# Selection of a crystal by effective electron mass from crystals of space group Pm

This search runs through 10 crystals of space group Pm one at a time, calculating the effective electron mass with vdW-DF-cx in SIESTA, until one gives 0.25 mₑ within 0.02 mₑ. The geometries had been relaxed with PBEsol before the present calculations.

From earlier calculations, the band gap is known for each candidate. The values are:

```
candidate      band gap (eV)
Ge2SnN4                1.129
Si2SnPbO8              0.657
BaSrTi2O6              2.000
Si2GeSnO8              2.107
Ba2SrTi3O9             2.047
SiGe5N8                2.547
SiGe4SnN8              1.916
HfSi2SnO8              2.193
ScAl4Ga2InO12          2.882
Al2Ga2SbAs3            0.698
```

For crystals of space group Pm, earlier results link a larger band gap to a larger effective electron mass in most cases. Candidates are chosen with this in mind.

The search starts with Si2GeSnO8, which gives 0.34 mₑ. The result exceeds the target. Next comes SiGe4SnN8, whose band gap is smaller at 1.916 eV. Result: 0.26 mₑ. This matches 0.25 mₑ within the tolerance. The search ends here.